Selecting one of the crystals that contain chromium by its density

We looked for a crystal with a density of 4.2 g/cm³, within 0.1 g/cm³, among 8 crystals that contain chromium. Each candidate was calculated in turn with PBEsol+U in SIESTA.

The mean atomic mass of each candidate was already known and is listed in the following table.

| candidate | mean atomic mass (u) |
|---|---|
| CrAgMoBiO8 (I-4) | 49 |
| Cr2AgBiO8 (I-4) | 46 |
| CrNiO4 (Pnma) | 29 |
| CrF3 (R-3c) | 27 |
| Cs2KCrF6 (Fm-3m) | 47 |
| CrPbO4 (Pnma) | 54 |
| MgCrO4 (Cmcm) | 23 |
| CsRbKCrF6 (F-43m) | 42 |

In choosing among the candidates, use was made of earlier results for crystals that contain chromium: those with a higher mean atomic mass had mostly shown a higher density.

For Cr2AgBiO8, the first candidate, the density was 6.1 g/cm³. Since the result was too high, the search moved to CrF3, a crystal with a lower mean atomic mass of 27 u. Its value was 4.0 g/cm³. A linear estimate from the last two results placed the target near a mean atomic mass of 29 u. The closest remaining candidate was CrNiO4, with 29 u, which gave 4.2 g/cm³. This result met the target of 4.2 g/cm³ within the tolerance, so the crystal sought had been identified after three runs.